## Biaxial strain in the (100) plane required for a given mean nearest-neighbour distance of KLiSnN2 (P-4m2)

The target is a mean nearest-neighbour distance of 2.2638 Å for KLiSnN2 (P-4m2), to within 0.0002 Å. The setting varied is biaxial strain in the (100) plane, and each run uses PBEsol in SIESTA 5.4.2. The data cover the settings -1, -0.5, 0, +0.5 and +1 % and no others.

At +1 %, the starting point, the result is 2.2656 Å.

It is known that stretching a crystal usually moves its atoms apart. With the current value too high, the next run uses 0 % and yields 2.2634 Å.

Between 0 % and +1 % the target must be crossed. At +0.5 %, in that interval, the result is 2.2645 Å.

No setting meets the target. Neighbouring settings 0 % and +0.5 % give results on either side of 2.2638 Å, both outside the tolerance. Of the two, 0 % comes closest with 2.2634 Å, and a linear interpolation places the target at about +0.18 %.

In the table that follows, each run is given in the order it was carried out.

| strain (%) | mean nearest-neighbour distance (Å) |
|---|---|
| 1 | 2.2656 |
| 0 | 2.2634 |
| 0.5 | 2.2645 |